Among 9 crystals that contain magnesium, one with an effective electron mass within 0.020 mₑ of 0.726 mₑ is sought. Calculations with mBJ in VASP 6.6.1 are run for one candidate at a time. These calculations start from structures that had already been relaxed with HSE06. Listed below is the band gap of the candidates, as found in earlier calculations.

```
candidate      structure  band gap (eV)
Mg5HgO6            P-6m2          0.896
MgZn3C4N8           R-3m          3.623
MgZnC2N4      I2_12_12_1          5.547
Mg4GaInAg2S8        Amm2          3.013
MgS                 P3m1          5.060
MgAg2SnSe4         I-42m          0.971
Mg3ZnC4N8           R-3m          4.071
MgZnC2N4            P2/m          3.644
MgCN2               R-3m          5.168
```

Among crystals that contain magnesium, a larger band gap has mostly gone with a larger effective electron mass in earlier results, and the search uses this as a guide. First in line is Mg4GaInAg2S8, with an effective electron mass of 0.327 mₑ. With the result too low, MgCN2 follows, having a larger band gap of 5.168 eV. It gives 1.004 mₑ. The last two results, joined by a straight line, point to a band gap near 4.283 eV. Next is Mg3ZnC4N8, whose band gap of 4.071 eV is the closest remaining. The result is 0.722 mₑ. Here the search is complete. This is the crystal that matches 0.726 mₑ.